The volume per atom of MgZn2SnO4 (P-42m) is to be brought to 13.2 Å³, within 0.1 Å³, by a suitable choice of pressure. The calculations use MACE-MPA-0+D3(BJ) in MACE. The choice is limited to 0, 4, 8 and 12 GPa, since these are the only settings at which runs can be made.

A first run is made at 8 GPa. It gives 12.8 Å³.
It is known that pressure lowers the volume per atom. As the value obtained so far is too low, the search moves to 4 GPa, and the result there is 13.2 Å³.
This is within the tolerance of the target, so the search ends after two runs.